### Al2GaAs3 (Imm2): pressure required for a given lattice parameter c

At which pressure does the lattice parameter c of Al2GaAs3 (Imm2) come to 5.601 Å, within 0.007 Å? This is determined by calculations with PBEsol in SIESTA. The available settings are limited to 0, 1.5, 3, 4.5 and 6 GPa, and no runs are possible in between.

At 0 GPa, the first calculation yields 5.706 Å.

The result so far is too high, and pressure usually shortens the lattice parameters. On that basis the search continues with 1.5 GPa, which returns 5.667 Å.

The last two runs, joined by a straight line, point to roughly 4.0 GPa. Run at 4.5 GPa: 5.597 Å.

That meets the target of 5.601 Å within the set tolerance, so no further runs are needed.